# Setting the volume per atom of Sn3N4 (P31c) by strain along [1-100] under uniaxial stress

The volume per atom of Sn3N4 (P31c) depends on the strain along [1-100] under uniaxial stress. Target: 16.75 Å³, tolerance 0.01 Å³. Each run is a PBEsol calculation in the unnamed code. The run grid is fixed at -2.4, -1.2, 0, +1.2 and +2.4 %. Points between these settings cannot be run.

Start at 0 %. Result: 16.90 Å³. The value so far is too high. Since stretching a crystal usually gives it more volume, the next setting is -1.2 %. It gives 16.83 Å³. A straight line through the last two runs reaches the target at about -2.6 %. The nearest available setting is -2.4 %. It gives 16.75 Å³. The result is close enough to 16.75 Å³. The search ends here, after three runs.

Run log, in chronological order:

```
strain (%)  volume per atom (Å³)
0                          16.90
-1.2                       16.83
-2.4                       16.75
```